# Worked example: choosing from films with (010) faces that contain oxygen by electron affinity

Which of 11 films with (010) faces that contain oxygen has an electron affinity of 6.1 eV, to within 0.1 eV? The electron affinity is calculated with HSE06 in VASP, one candidate at a time. The crystal structures had been relaxed beforehand with PBE.

For each candidate the band gap has been calculated before, and the values are listed in the table.

| candidate | crystal structure | film | band gap (eV) |
|---|---|---|---|
| Mg4CdO5(010) | Immm | 8.8 Å | 3.499 |
| SiCO4(010) | – | 8 Å, O at the surface | 7.585 |
| SiGeO4(010) | P2_12_12 | 9.4 Å | 4.917 |
| GeSnO4(010) | Cmmm | 10.0 Å | 2.205 |
| Ge2N2O(010) | Cmc2_1 | 8.8 Å | 2.945 |
| LaInCu2O4(010) | C2/m | 9.1 Å | 2.475 |
| Ba2LaNbO6(010) | C2/m | 12.3 Å | 3.647 |
| TiSnO4(010) | Cmmm | 10.1 Å | 3.029 |
| SiGeN2O(010) | Cm | 7.5 Å | 2.901 |
| HfTiO4(010) | P2/c | 11.2 Å | 4.848 |
| SrCO3(010) | Pnma | 10.3 Å | 5.196 |

For films with (010) faces that contain oxygen, earlier results indicate that the electron affinity is mostly smaller where the band gap is larger. We let this steer the search.

Take SiGeO4(010) first. Its calculated electron affinity is 3.8 eV. To bring the value up, we move to GeSnO4(010), whose band gap of 2.205 eV is smaller. Its result is 6.1 eV. This is the crystal that meets the target of 6.1 eV, and we stop after two runs.